We want to find the biaxial strain in the (0001) plane at which Al2GaAs2P (P3m1) has a minimum direct gap of 0.78 eV, within 0.02 eV. The runs are done with WC in FLEUR MaX-R8.1. The structures used here were not relaxed with the same method: they had been relaxed with PBE beforehand. Keep in mind that calculations are available only at 0, +0.75, +1.5 and +2.25 %, so the answer has to be one of these settings.

Starting at 0 %, we find 1.03 eV.

Result of the first run, at an extreme setting: too high. Settings on one side are therefore excluded, and +1.5 % is run next. It gives 0.77 eV. This meets the target of 0.78 eV within the tolerance, so no further runs are needed.